Here 9 films that contain gallium are searched for a surface energy of 0.610 J/m², within 0.030 J/m², with one candidate at a time calculated by PET-MAD-S 1.6 in UPET.

The table below summarises the mean nearest-neighbour distance of the candidates, known from earlier calculations.

| candidate | crystal structure | film | mean nearest-neighbour distance (Å) |
|---|---|---|---|
| Ga2InSbAs2(100) | Imm2 | 8.4 Å | 2.511 |
| LiGaAg2(110) | Heusler | 6.6 Å | 2.673 |
| Ga2CS(11-20) | R3m | 8.8 Å | 2.028 |
| GaN(10-10) | wurtzite | 5.5 Å | 1.843 |
| GaAlAs2(11-20) | R3m | 6.0 Å | 2.435 |
| AlGa2Sb3(100) | Imm2 | 8.7 Å | 2.648 |
| Ga2InSb3(11-20) | P3m1 | 8.8 Å | 2.673 |
| GaPt(001) | P2_13 | 7.5 Å | 2.538 |
| Al2Ga3P5(11-20) | R3m | 7.8 Å | 2.331 |

Earlier results for films that contain gallium show that those with a larger mean nearest-neighbour distance mostly have a lower surface energy, which guides the choice among these candidates. To begin with, GaN(10-10) is calculated and yields 1.683 J/m². Too high a result calls for a larger mean nearest-neighbour distance, and Ga2InSb3(11-20), with 2.673 Å, gives 0.495 J/m². That is too low, so a crystal with a smaller mean nearest-neighbour distance comes next: GaPt(001), whose mean nearest-neighbour distance is 2.538 Å. It gives 1.177 J/m². On a straight line through the two latest results, the target lies near a mean nearest-neighbour distance of 2.650 Å. Among the remaining candidates, AlGa2Sb3(100) (2.648 Å) is closest and yields 0.603 J/m². Since this is within the tolerance of the target value, this crystal is the one that was looked for, found after four runs.